Goal: a minimum direct gap of 2.86 eV (tolerance 0.01 eV) for YNbO4 (Cmmm), by adjusting the pressure. Method: LAK in VASP 6.6.1. My runs are restricted to a fixed set of settings, namely 0, 3, 6 and 12 GPa.

Starting point: 12 GPa, result 3.04 eV.

I started at the end of the available range and got a value that was too high. That leaves only the settings on one side, and I continued with 3 GPa, which gave 2.91 eV.

The linear estimate from the two latest runs is -0.5 GPa. Taking the nearest setting, 0 GPa, I obtained 2.86 eV.

The result lies within the tolerance of the target, so no further runs are needed.

I summarize the runs in the table that follows, keeping the order in which they were run.

| pressure (GPa) | minimum direct gap (eV) |
|---|---|
| 12 | 3.04 |
| 3 | 2.91 |
| 0 | 2.86 |